The aim is to find the biaxial strain in the (0001) plane that brings the maximum zone-centre phonon frequency without LO shift of WS2 (P6_3/mmc) to 447.1 cm⁻¹, within 0.9 cm⁻¹. This is done by a sequence of calculations with LDA in SIESTA 5.4.2. The settings open to calculation are restricted to -2, -1, 0, +1 and +2 %.

The search is begun at 0 %, where 443.2 cm⁻¹ is obtained. This value is too low. Since a single run does not show in which direction to proceed, a second run is made at -2 %. It gives 451.2 cm⁻¹. If the last two runs are joined by a straight line, the target is reached at about -1.0 %. The nearest setting that can be used is -1 %, where the value is 447.2 cm⁻¹. This value lies within the tolerance of the target, so the search is concluded after three runs.